### A screen of crystals that contain silicon for a chosen band gap

We search 11 crystals that contain silicon for one with a band gap of 6.2 eV to within 0.3 eV, running HSEsol calculations in VASP 6.6.1 one candidate at a time. The geometries used here come from an earlier relaxation with r2SCAN. Below, each candidate is listed with its mean atomic mass, which we already know.

```
candidate           mean atomic mass (u)
Hf2SiN4 (spinel)                   63.01
SiSn (P-6m2)                       73.40
Zr2SiN4 (spinel)                   38.08
SiPbAs2 (I-42d)                    96.28
Si7Sn3 (R3m)                       55.27
MnCu2SiS4 (Pmn2_1)                 42.29
HfSiO4 (I4_1/amd)                  45.10
SiGe (Pmma)                        50.36
La2SiGeO7 (Cm)                     44.59
TaSi2 (I4/mmm)                     79.04
SiGeO4 (P2_1)                      27.45
```

For crystals that contain silicon, earlier results suggest a simple guide: a higher mean atomic mass usually comes with a smaller band gap. We start with SiPbAs2, whose band gap comes out as 0.2 eV. We need to go up, so we try a lower mean atomic mass: Si7Sn3 at 55.27 u, which gives 0.6 eV. That is too low, so the next candidate should have a lower mean atomic mass: SiGeO4, with 27.45 u. It gives 6.4 eV. With this result within the tolerance, we have found our crystal after three runs in total.